Which of 15 point defects in crystals that contain nitrogen has a change in volume per atom of 12.0 %, within 0.2 %? To find out, we calculate the change in volume per atom with r2SCAN in VASP, one candidate at a time. Earlier calculations already give the distance to the site's neighbours of each candidate, as listed in the following table.

```json
[
  {"candidate": "YScAl4N6", "crystal structure": "Cm", "defect": "C-doped, cell of 36 atoms", "mean distance to neighbours (Å)": 2.0303},
  {"candidate": "Hf5CN4", "crystal structure": "R-3m", "defect": "25% O", "mean distance to neighbours (Å)": 2.3360},
  {"candidate": "Zr2HfTiN2", "crystal structure": "Amm2", "defect": "S-doped, cell of 24 atoms", "mean distance to neighbours (Å)": 2.4030},
  {"candidate": "Hf3CN2", "crystal structure": "P-3m1", "defect": "16.7% Pb", "mean distance to neighbours (Å)": 2.8679},
  {"candidate": "Sc3AlN4", "crystal structure": "I4/mmm", "defect": "Si-doped, cell of 32 atoms", "mean distance to neighbours (Å)": 2.1496},
  {"candidate": "Hf3TiN4", "crystal structure": "Cmmm", "defect": "16.7% W", "mean distance to neighbours (Å)": 2.2472},
  {"candidate": "YAlN2", "crystal structure": "R-3m", "defect": "Hg-doped, cell of 28 atoms", "mean distance to neighbours (Å)": 2.4080},
  {"candidate": "NiN2O6", "crystal structure": "Pa-3", "defect": "P-doped, cell of 36 atoms", "mean distance to neighbours (Å)": 1.4687},
  {"candidate": "Zr2Ti2CN3", "crystal structure": "R-3m", "defect": "F-doped, cell of 32 atoms", "mean distance to neighbours (Å)": 2.3879},
  {"candidate": "BN", "crystal structure": "wurtzite", "defect": "O-doped, cell of 36 atoms", "mean distance to neighbours (Å)": 1.6711},
  {"candidate": "ZrTiCN", "crystal structure": "R3m", "defect": "Ge-doped, cell of 32 atoms", "mean distance to neighbours (Å)": 2.4362},
  {"candidate": "Nb3AlCN3", "crystal structure": "Pmm2", "defect": "B-doped, cell of 32 atoms", "mean distance to neighbours (Å)": 2.1965},
  {"candidate": "Y2ScGaN4", "crystal structure": "R-3m", "defect": "Al-doped, cell of 32 atoms", "mean distance to neighbours (Å)": 2.2057},
  {"candidate": "WN", "crystal structure": "WC type", "defect": "Bi-doped, cell of 36 atoms", "mean distance to neighbours (Å)": 2.4554},
  {"candidate": "Zr2HfCN2", "crystal structure": "P3m1", "defect": "12.5% S", "mean distance to neighbours (Å)": 2.4988}
]
```

Our choice was guided by earlier results for point defects in crystals that contain nitrogen, which show that those with a larger distance to the site's neighbours mostly also have a larger change in volume per atom.

First we calculate Zr2HfCN2 with 12.5% S, which gives 3.9 %. This is too low, so we next take a crystal with a larger distance to the site's neighbours: Hf3CN2 with 16.7% Pb, whose distance to the site's neighbours is 2.8679 Å. It gives 12.0 %. This crystal fulfils the target of 12.0 %. It is the one we were looking for, found after two runs.